The aim is to find the pressure that brings the lattice parameter b of AlFePtRh (Pmmm) to 4.0651 Å, to within 0.0020 Å. Each run is a calculation with PET-OMat-S in UPET 0.3.1. Calculations are available only at 0, 1.5, 3 and 4.5 GPa.

The search begins at 0 GPa, which gives 4.0949 Å. So far the value is too high. It is known that pressure usually shortens the lattice parameters, and this points to 3 GPa as the next setting. The calculation there gives 4.0747 Å. Drawing a straight line through the last two results puts the target near 4.4 GPa. The run is made at 4.5 GPa, the nearest available setting, and gives 4.0648 Å. The result is within the tolerance, and with that the search is complete after three runs.